Task: search 15 crystals of space group P-3m1 for a formation energy of −1.62 eV/atom within 0.10 eV/atom, running PBE in VASP for one candidate at a time. Start from mean nearest-neighbour distance, known for each candidate from earlier calculations.

| candidate | mean nearest-neighbour distance (Å) |
|---|---|
| Sr2CaO3 | 2.529 |
| Zr2TiS6 | 2.528 |
| SrCu2Sb2 | 2.760 |
| NaLiTa2O4 | 2.174 |
| Ti2Nb4C3 | 2.167 |
| SrCd2Sb2 | 3.015 |
| La2YAl3O9 | 2.040 |
| ZrHf5N6 | 2.262 |
| RbAg3O2 | 2.343 |
| KAuBr2 | 3.039 |
| ScGa3O6 | 1.983 |
| Al2GaBr9 | 2.540 |
| Co2NiSn6 | 2.674 |
| Cd3Te2S | 2.931 |
| NbAlTe2 | 2.900 |

Guide: in earlier results for crystals of space group P-3m1, the formation energy is mostly higher where the mean nearest-neighbour distance is larger.

1. The first candidate is NaLiTa2O4, with a formation energy of −2.30 eV/atom.
2. To bring the value up, we choose a larger mean nearest-neighbour distance. RbAg3O2 has 2.343 Å and gives −0.42 eV/atom.
3. A linear estimate places the target at about 2.235 Å in mean nearest-neighbour distance. Of the remaining crystals, ZrHf5N6 (2.262 Å) is nearest. Result: −1.76 eV/atom.

After three runs, the search for −1.62 eV/atom stops without a match. The results and the search rule require a mean nearest-neighbour distance between 2.262 Å and 2.343 Å, and none of the remaining candidates lies in that interval. The nearest value found was −1.76 eV/atom, for ZrHf5N6.